The aim was to find the strain along [111] under uniaxial stress at which the volume per atom of PbSe (rock salt) reached 28.22 Å³, within 0.02 Å³. This was determined by calculations with PBEsol in VASP 6.6.1. At no setting other than -3.6, -2.4, -1.2 and 0 % was a run possible.

Starting at 0 %, the calculation returned 28.41 Å³. -2.4 % was tried next and gave 28.21 Å³. It had been chosen because the value was too high and because stretching a crystal usually gives it more volume. The result lay within the tolerance around the target of 28.22 Å³, so no further run was made. Interpolation between the runs placed the exact value of 28.22 Å³ at roughly -2.28 %.